Which of 8 crystals that contain tantalum has a Young's modulus of 174 GPa, give or take 10 GPa? To answer this, we calculate the Young's modulus of one candidate after another, using PET-OMat-S in UPET 0.3.1.

For every candidate the volume per atom is known from earlier calculations, and the table below summarises these values.

| candidate | volume per atom (Å³) |
|---|---|
| Ta2VOs (Heusler) | 15.91 |
| TaVIr (Pnma) | 15.86 |
| TiTa2Co8Mo (P3m1) | 12.35 |
| ZrTa3Si4 (Pmmm) | 16.43 |
| Ta2VW3C6 (Cm) | 10.66 |
| Hf3TaC4 (R-3m) | 12.16 |
| TiTaIr2 (P4/mmm) | 15.57 |
| TaRe2 (I4/mmm) | 16.04 |

For crystals that contain tantalum, earlier results suggest that a larger volume per atom mostly goes with a lower Young's modulus. This trend helps us decide which candidate to try next.

We start with TiTaIr2, whose Young's modulus comes out as 249 GPa.

Because the value is above the target, we look for a larger volume per atom and take ZrTa3Si4 (16.43 Å³). Its result is 177 GPa.

ZrTa3Si4 meets the target of 174 GPa with 177 GPa, after two runs.